Selection of a crystal from crystals that contain silicon by its minimum direct gap

The question is which of 13 crystals that contain silicon has a minimum direct gap of 3.19 eV, within 0.20 eV. The minimum direct gap is calculated for one candidate at a time with HSE06 in Quantum ESPRESSO. All structures were relaxed with PBEsol before these calculations were carried out.

For each candidate, the mean atomic mass is already available:

| candidate | mean atomic mass (u) |
|---|---|
| CrSi2 (P6_422) | 36 |
| Mg2Si (antifluorite) | 26 |
| ScAlSi2O7 (C2) | 22 |
| NaSr2SiI (P4mm) | 71 |
| TiSi2C3 (P3m1) | 23 |
| Na2CdSiS4 (I-42m) | 39 |
| SiO2 (I-42d) | 20 |
| Si2CO6 (C2) | 18 |
| SiC (wurtzite) | 20 |
| CdAg2SiS4 (I-42m) | 61 |
| K2CdSiS4 (I-42m) | 43 |
| Li2CdSiS4 (I-42m) | 35 |
| SiO2 (fluorite) | 20 |

Previous results on crystals that contain silicon were used as a guide. For these, a higher mean atomic mass has mostly been accompanied by a smaller minimum direct gap.

The first candidate is SiO2 (I-42d), for which a minimum direct gap of 7.55 eV is obtained.

To bring the result down, CdAg2SiS4 was tried, having a higher mean atomic mass of 61 u. It gives 2.14 eV.

This is too low, so a crystal with a lower mean atomic mass is taken next: K2CdSiS4, with a mean atomic mass of 43 u. It gives 3.24 eV.

This is therefore the crystal that was being looked for, with the target of 3.19 eV met within tolerance.